We look for the share of V replaced by Hf that brings the volume per atom of VCo (CsCl type) to 15.2 Å³, within 0.2 Å³, calculating each setting with PBEsol in the unnamed code. Only the settings 0, 25, 50, 75 and 100 % are available, so the search is limited to these values.

We start at 0 % and get 11.7 Å³. The value from the first run, made at the extreme setting, is too low. With only one direction left, we take 50 % next. The result is 13.5 Å³.

The linear estimate from the last two runs puts the target near 97 %. We run at 100 %, the closest setting available, and get 15.1 Å³. The value lies within the tolerance of the target, so no further runs are needed.